## Biaxial strain in the (0001) plane and the band gap of Hg3SO6 (P3_121)

We search for the biaxial strain in the (0001) plane that brings the band gap of Hg3SO6 (P3_121) to 0.56 eV within 0.02 eV, using LDA in SIESTA 5.4.2. These calculations use structures previously relaxed with r2SCAN+D3(BJ). The available runs cover -1.2, 0, +1.2 and +2.4 % and no settings in between.

A first calculation at +2.4 % returns 0.43 eV.

Because the first run sits at an end of the range and falls short, the search continues on the one remaining side. Setting +1.2 % follows and yields 0.56 eV.

This lies within the tolerance around the target of 0.56 eV, so the search stops after two runs.